## Screening crystals of space group P2/m for a target formation energy

We search 9 crystals of space group P2/m for a formation energy of -1.9704 eV/atom, within 0.1000 eV/atom. One candidate is calculated at a time, with PBEsol in VASP 6.6.1.

Earlier calculations provide the mean nearest-neighbour distance for all candidates, as listed here.

| candidate | mean nearest-neighbour distance (Å) |
|---|---|
| CrCoSn2 | 2.620 |
| Sr4ZrHf2SnO12 | 2.152 |
| Cd3TeSe2 | 2.835 |
| HfV3O8 | 1.917 |
| Al5Ni2Ru3 | 2.506 |
| CaTiCd4Sb4 | 2.893 |
| Zr7HfN8 | 2.262 |
| YSc8GaN10 | 2.223 |
| Al3Ni2Ag | 2.470 |

In earlier results for crystals of space group P2/m, the mean nearest-neighbour distance and the formation energy mostly rise together. A larger mean nearest-neighbour distance points to a higher formation energy. This guides the search.

First we calculate Al3Ni2Ag. The formation energy is -0.3787 eV/atom.

Above the target, so we move to a smaller mean nearest-neighbour distance. Sr4ZrHf2SnO12 has 2.152 Å and gives -3.2031 eV/atom.

By a straight line through the last two points, the target lies at a mean nearest-neighbour distance near 2.291 Å. We pick Zr7HfN8, with 2.262 Å. It gives -1.9773 eV/atom.

The search is complete. This is the crystal it was looking for.